This record addresses the following question: which of 16 films that contain scandium has an ionisation energy of 6.271 eV, within 0.100 eV? The ionisation energy is calculated for one candidate at a time with PBE in VASP.

Each candidate's band gap has already been calculated. The values are given in the table below.

```
candidate          crystal structure                    film  band gap (eV)
Sc2BiN3(010)                    Immm                   9.6 Å          1.436
LuScO3(001)                     C2/m                   5.9 Å          3.718
ScAsO4(110)                 I4_1/amd                   7.2 Å          3.103
Sc2GaN3(010)                    Immm                   9.0 Å          0.963
Sc2Se3(010)                     Pnma                   7.6 Å          1.552
YSc2In2N5(110)                  I4mm                   7.0 Å          0.367
YScAlInN4(010)                    Cm                   3.5 Å          1.538
YScN2(010)                      C2/m                   5.0 Å          0.292
KScTeS(11-20)                    R3m                   4.1 Å          2.140
ScAlO3(11-20)                    R-3                   7.6 Å          3.402
ScAl3N4(010)                      Cm                   4.8 Å          1.906
Sc2AlIn2N5(010)                 Imm2                   9.2 Å          0.978
ScTaO4(010)                     C2/c                   5.4 Å          3.646
Sc3AlN4(010)                    C2/m                   4.7 Å          0.451
ScTlS2(11-20)               P6_3/mmc                   3.8 Å          2.599
Lu2YSc3In3N9(010)                  –  7 Å, Lu at the surface          1.171
```

Earlier results for films that contain scandium show that those with a larger band gap mostly have a higher ionisation energy. This guides the choice of the next candidate.

1. For YScAlInN4(010), the first crystal calculated, the ionisation energy is 4.049 eV.
2. Too low, so the search moves to a larger band gap. ScTaO4(010), with 3.646 eV, gives 6.403 eV.
3. A straight line through the last two results puts the target at a band gap of about 3.528 eV. Of the remaining candidates, ScAlO3(11-20) comes nearest (3.402 eV) and gives 6.326 eV.

The search therefore ends with this crystal, having required three runs in total.